**Finding the shear strain between [100] and [001] for a set mean nearest-neighbour distance in MoGe2 (I4/mmm)**

The search varies the shear strain between [100] and [001] until the mean nearest-neighbour distance of MoGe2 (I4/mmm) matches 2.6573 Å within 0.0004 Å, using r2SCAN in VASP 6.6.1. Only the settings 0, +1.2, +2.4 and +3.6 % are available for this search.

The search begins at 0 %, which yields 2.6654 Å. The first result, from a setting at the end of the range, lies above the target. The remaining settings all lie on one side, and the search picks +2.4 % from them. This run returns 2.6600 Å. A linear estimate from the last two runs puts the target near +3.6 %. The run at +3.6 %, the closest setting available, gives 2.6573 Å. This meets the target of 2.6573 Å within the tolerance, so no further run follows.